### Volume per atom as the selection criterion among crystals of two elements

Which of 12 crystals of two elements has a volume per atom of 16.7 Å³, within 0.8 Å³? To answer this, BLYP+D3(BJ) calculations in VASP were run for one candidate at a time.

The table below gives the known mean atomic mass of every candidate.

```json
[
  {"candidate": "LaIn (CsCl type)", "mean atomic mass (u)": 126.9},
  {"candidate": "MoS2 (R3m)", "mean atomic mass (u)": 53.4},
  {"candidate": "Al2O3 (P-6m2)", "mean atomic mass (u)": 20.4},
  {"candidate": "PbS (R3m)", "mean atomic mass (u)": 119.6},
  {"candidate": "MgO (zinc blende)", "mean atomic mass (u)": 20.2},
  {"candidate": "NdTe (zinc blende)", "mean atomic mass (u)": 135.9},
  {"candidate": "EuS (rock salt)", "mean atomic mass (u)": 92.0},
  {"candidate": "LiIn (Fd-3m)", "mean atomic mass (u)": 60.9},
  {"candidate": "TlS (CsCl type)", "mean atomic mass (u)": 118.2},
  {"candidate": "PbSe (CsCl type)", "mean atomic mass (u)": 143.1},
  {"candidate": "HfB2 (P6/mmm)", "mean atomic mass (u)": 66.7},
  {"candidate": "HgS (zinc blende)", "mean atomic mass (u)": 116.3}
]
```

The search drew on earlier results for crystals of two elements, in which a higher mean atomic mass mostly coincided with a larger volume per atom. The search began with PbSe, which gave 26.5 Å³. Since the value exceeded the target, EuS was chosen for its lower mean atomic mass of 92.0 u. Its result was 24.1 Å³. Above target, so the search moved to a lower mean atomic mass: LiIn (60.9 u) gave 18.5 Å³. From the last two points, a straight line gave about 50.9 u for the mean atomic mass at the target. MoS2, with 53.4 u, was nearest among those left and gave 17.1 Å³. With this result inside the tolerance, the crystal was identified and no further candidates were examined. The search used four runs.